### A target minimum direct gap among crystals of three elements

Among 12 crystals of three elements, one with a minimum direct gap of 0.489 eV, within 0.100 eV, is wanted. Calculations with WC in FLEUR MaX-R8.1 treat one candidate at a time. The calculations start from structures relaxed with another method, PBEsol. The mean atomic mass of every candidate is already known. The table lists it.

| candidate | mean atomic mass (u) |
|---|---|
| AlGa2N3 (P-3m1) | 34.7 |
| RbK5Cl6 (C2/m) | 41.1 |
| Sc2InN3 (Immm) | 41.1 |
| Ga3SbP2 (I-4m2) | 65.5 |
| LuNbO4 (P-4m2) | 55.3 |
| AlAgO2 (R-3m) | 41.7 |
| Ba2ZnSb2 (Ibam) | 116.7 |
| Mg3ZnO4 (Pm-3m) | 25.3 |
| MgCd2Te3 (I-4m2) | 105.3 |
| Al2GaSb3 (I-4m2) | 81.5 |
| TaCu3S4 (P-43m) | 62.5 |
| Rb2PtCl6 (Fm-3m) | 64.3 |

Among crystals of three elements, a higher mean atomic mass has in earlier results mostly gone together with a smaller minimum direct gap. The search draws on this tendency.

A first calculation for Mg3ZnO4 gives a minimum direct gap of 3.370 eV. This is too high, so a crystal with a higher mean atomic mass comes next. It is Al2GaSb3, with a mean atomic mass of 81.5 u, and it gives 0.659 eV. Too high a result points to a crystal with a higher mean atomic mass. The choice is MgCd2Te3, with 105.3 u. It yields 1.127 eV. Against the rule of thumb, MgCd2Te3 lies further from the target than before. The mean atomic mass is therefore not the only influence. The search goes on. Since the value is too high, the next candidate should have a higher mean atomic mass. For Ba2ZnSb2 (116.7 u), the result is 0.434 eV. This meets the target of 0.489 eV within the tolerance. The crystal sought has been found after four runs.